At which biaxial strain in the (100) plane does the density of ScCrMo2 (P2/m) come to 7.51 g/cm³, within a tolerance of 0.01 g/cm³? To answer this, a series of MACE-MPA-0 calculations was run in MACE. Calculations are available only at -2, -1, 0, +1 and +2 %, so the answer can be given only in terms of these settings.

The first setting tried is 0 %, which gives 7.66 g/cm³. The value obtained so far is too high, and since stretching a crystal usually lowers its density, the next run was placed at +1 %, which gave 7.59 g/cm³. A linear estimate based on the last two runs puts the target near +2.1 %. Since the closest setting available is +2 %, the run is made there, with a result of 7.52 g/cm³. The result is thus within the tolerance, which concludes the search after three runs.